The question here is at which share of S replaced by O the density of KYS2 (R-3m) reaches 3.16 g/cm³, within 0.04 g/cm³. We answer it with MACE-MPA-0 calculations in MACE 0.3.16. We were able to run the calculations at 0, 25, 50, 75 and 100 %, and at no other settings.

The first run, at 75 %, gives 3.62 g/cm³.

That result is too high. To see which direction lowers it, a second run is made at 25 %, giving 3.14 g/cm³.

This is within the tolerance of the target, so the search ends here.